## Screening point defects in crystals that contain germanium by maximum gap near the Fermi level

Question: which of 15 point defects in crystals that contain germanium reaches a maximum gap near the Fermi level of 2.57 eV, within 0.10 eV? I answer it one calculation at a time, with PBEsol in VASP.

Known distances to the site's neighbours of the candidates, from earlier calculations:

\begin{tabular}{lrrr}
\hline
candidate & crystal structure & defect & mean distance to neighbours (Å) \\
\hline
Si3GeSn & Cm & Bi-doped, cell of 30 atoms & 2.687 \\
AlCuGeSe4 & I-4 & Zn-doped, cell of 35 atoms & 2.443 \\
SiGe2SnO8 & C2/m & Al-doped, cell of 48 atoms & 1.914 \\
Zr3GeO8 & I-42m & Ta-doped, cell of 24 atoms & 1.966 \\
Mg2GeSnO6 & R3 & Bi-doped, cell of 40 atoms & 2.212 \\
SiGeSnN4 & Cm & Sb-doped, cell of 28 atoms & 2.102 \\
GeSn3O8 & Immm & Ga-doped, cell of 24 atoms & 2.007 \\
Si2GeC & I-42d & P-doped, cell of 32 atoms & 2.326 \\
Si3Ge2 & Cm & P-doped, cell of 30 atoms & 2.365 \\
Ge3Sn3N8 & R3 & S-doped, cell of 28 atoms & 2.385 \\
Si3GeO8 & Immm & Al-doped, cell of 36 atoms & 1.872 \\
GeSeS & Cc & 25\% Sb & 2.714 \\
Si2Ge3Sn & Cm & 25\% Al & 2.495 \\
Mg3ZnGe2O8 & R-3m & Si-doped, cell of 28 atoms & 1.680 \\
Si2GeN4 & Cc & Ce-doped, cell of 28 atoms & 2.196 \\
\hline
\end{tabular}

My choice follows earlier results for point defects in crystals that contain germanium, in which the maximum gap near the Fermi level is mostly smaller where the distance to the site's neighbours is larger.

First candidate: GeSeS with 25% Sb. Result: 0.21 eV. Too low a result was obtained, and the next candidate, Sb-doped SiGeSnN4, was picked for its smaller distance to the site's neighbours of 2.102 Å. Its result is 0.99 eV. Below target. The next choice is Si-doped Mg3ZnGe2O8, with a smaller distance to the site's neighbours of 1.680 Å, giving 2.58 eV. This is the crystal I was looking for.